The target is a refractive index of 1.4, within 0.1. The candidates are 13 crystals that contain silicon. Each is calculated in turn with PBE in Quantum ESPRESSO 7.5. Earlier calculations give the minimum direct gap of each candidate. The table lists these values.

| candidate | minimum direct gap (eV) |
|---|---|
| HfPtSi (half-Heusler) | 2.2 |
| Si5GeN8 (I-4) | 3.7 |
| SiC2 (P3m1) | 2.9 |
| ZnSiN2 (Pna2_1) | 3.5 |
| SiO2 (P4_12_12) | 5.5 |
| ZrHfSi2O8 (I-4m2) | 5.0 |
| GeSiC2 (P6_3mc) | 3.2 |
| SiGeC4N8 (P-43m) | 4.4 |
| SiO2 (C222_1) | 5.6 |
| Si2N2O (Cmc2_1) | 4.9 |
| TiSi2O6 (C2) | 4.2 |
| SiGe3O8 (C2) | 3.7 |
| Hf2SiSnO8 (I-4m2) | 3.4 |

We limit the rule to crystals that contain silicon. For these, earlier results show that a larger minimum direct gap mostly means a lower refractive index. The next candidate is chosen accordingly.

The first calculation is for HfPtSi. It yields 4.0.

The value is too high. We choose SiO2 (P4_12_12), whose minimum direct gap is larger, at 5.5 eV. It returns 1.5.

This crystal is the one we were looking for. The search ends.